Dependence of the density of AlSb (zinc blende) on the pressure

This section describes how I searched for the pressure at which the density of AlSb (zinc blende) equals 4.496 g/cm³ within 0.020 g/cm³, with calculations at the LDA level in SIESTA. Only 0, 1.5, 3 and 4.5 GPa can be used as settings.

At 0 GPa, the first calculation yields 4.283 g/cm³.

The value so far is too low. Since pressure raises the density, I moved to 1.5 GPa, which gave 4.391 g/cm³.

A linear estimate from the last two points gives about 3.0 GPa, so I chose the nearest available setting, 3 GPa. This yields 4.491 g/cm³.

This is within the tolerance of the target, so I stopped the search here.